The aim is to find, among 14 crystals that contain germanium, one with a volume per atom of 24.7 Å³ to within 0.7 Å³. I compute the volume per atom for one candidate at a time using r2SCAN in VASP 6.6.1.

For guidance, the table below gives the known mean atomic mass of each candidate.

```json
[
  {"candidate": "GeSnPb2", "structure": "R3m", "mean atomic mass (u)": 151.44},
  {"candidate": "MgGeSb2", "structure": "I-42d", "mean atomic mass (u)": 85.11},
  {"candidate": "NiPdGe4", "structure": "R-3m", "mean atomic mass (u)": 75.94},
  {"candidate": "ZrTi3Si2Ge2", "structure": "Pm", "mean atomic mass (u)": 54.53},
  {"candidate": "GeSn", "structure": "Cm", "mean atomic mass (u)": 95.67},
  {"candidate": "WSiGeO6", "structure": "P2", "mean atomic mass (u)": 42.28},
  {"candidate": "SiGe2Sn", "structure": "Pmm2", "mean atomic mass (u)": 73.01},
  {"candidate": "Si3Ge4Sn", "structure": "Pm", "mean atomic mass (u)": 61.69},
  {"candidate": "Si3Ge2C", "structure": "P3m1", "mean atomic mass (u)": 40.25},
  {"candidate": "AlCoGe", "structure": "P4_2/mmc", "mean atomic mass (u)": 52.85},
  {"candidate": "In3Ge2BiTe8", "structure": "Pm", "mean atomic mass (u)": 122.82},
  {"candidate": "SiGeSe2S2", "structure": "P1", "mean atomic mass (u)": 53.80},
  {"candidate": "ZnGeO2", "structure": "Cmmm", "mean atomic mass (u)": 42.50},
  {"candidate": "Si6GeSn", "structure": "R3m", "mean atomic mass (u)": 44.98}
]
```

In earlier results for crystals that contain germanium, candidates with a higher mean atomic mass mostly showed a larger volume per atom. I choose the next candidate accordingly. I begin with WSiGeO6 and find a volume per atom of 15.9 Å³. The result falls short of the target. I therefore choose MgGeSb2, whose mean atomic mass is higher at 85.11 u, and obtain 31.4 Å³. Drawing a straight line through the two most recent results, I place the target at a mean atomic mass of about 66.60 u. Among those left, Si3Ge4Sn (61.69 u) lies nearest and gives 22.9 Å³. A straight line through the last two results puts the target at a mean atomic mass of about 66.65 u. Of the remaining candidates, SiGe2Sn (73.01 u) comes closest and gives 24.9 Å³. The value agrees with 24.7 Å³ within the tolerance, so this crystal is the answer to the search.